The task is to find, among 10 crystals of space group Cmmm, a crystal with a Young's modulus of 193.7 GPa, to within 6.0 GPa, calculating one candidate at a time with PBEsol in CP2K 2026.2.

The earlier calculations give us the mean nearest-neighbour distance of every candidate, as the table shows:

| candidate | mean nearest-neighbour distance (Å) |
|---|---|
| TaAl | 2.802 |
| HfSnO4 | 2.074 |
| TiSiO4 | 1.831 |
| GeSnO4 | 1.952 |
| SnPb3Se4 | 3.055 |
| NbWO4 | 1.984 |
| AlMo | 2.685 |
| NbAl | 2.798 |
| WMo | 2.726 |
| HfSiO4 | 1.853 |

What guides the choice is a trend in earlier results for crystals of space group Cmmm: where the mean nearest-neighbour distance is larger, the Young's modulus is mostly lower.

The first calculation is for WMo, and the result is 371.7 GPa. The value lies above the target. A crystal with a larger mean nearest-neighbour distance should help, so SnPb3Se4 (3.055 Å) is next, giving 75.3 GPa. A straight line through the last two results puts the target at a mean nearest-neighbour distance of about 2.924 Å. Among the candidates left, TaAl comes nearest with 2.802 Å, and it gives 185.1 GPa. Following a straight line through the last two results lands at a mean nearest-neighbour distance near 2.782 Å. NbAl, at 2.798 Å, is the nearest remaining match, and it gives 195.3 GPa. So the search stops here, since this crystal is the one we were after, found after four runs.